**Required biaxial strain in the (001) plane for a target mean nearest-neighbour distance in La3Si2 (P4/mbm)**

This memo tracks a search on La3Si2 (P4/mbm). The biaxial strain in the (001) plane is varied until the mean nearest-neighbour distance is 2.8734 Å within 0.0020 Å. All runs use r2SCAN in VASP. We can run at -2.4, -1.6, -0.8 and 0 % and at no other setting.

At 0 %, the first calculation gives 2.9085 Å. The last result was too high. The next step follows because stretching a crystal usually moves its atoms apart. It is −0.8 %, which gives 2.8963 Å.

By a straight line through the last two results, the target lies at about −2.30 %. Closest setting: −2.4 %. It gives 2.8725 Å. This is within the tolerance. The search ends after three runs.